We look for the biaxial strain in the (001) plane that brings the in-plane stress of ScVSi2 (Pmn2_1) to -6.04 GPa, with a tolerance of 0.50 GPa. The calculations use PBE as implemented in Quantum ESPRESSO 7.5. Runs are only possible at the following settings: -2, -1, +1 and +2 %.

At -1 %, the starting point, the result is -2.84 GPa. So far the value is too high. Since more stretching needs more tensile stress, the next run moves to the side that this points to, with -2 %, and gives -5.91 GPa. Since this lies within the tolerance, no further runs are needed.